# Finding the biaxial strain in the (111) plane that gives GaP (zinc blende) a chosen mean nearest-neighbour distance

The task is to find the biaxial strain in the (111) plane at which the mean nearest-neighbour distance of GaP (zinc blende) reaches 2.3529 Å, within 0.0010 Å. Calculations with PBEsol in VASP answer it. The search is limited to -1.5, 0, +1.5 and +3 %. Runs cannot be made at any other setting.

The opening run uses -1.5 %. It yields 2.3311 Å.

So far the result is too low. Since stretching a crystal usually moves its atoms apart, the search moves to 0 %. That run gives 2.3535 Å. The target is met at 0 %, with 2.3535 Å. In all, two runs were made.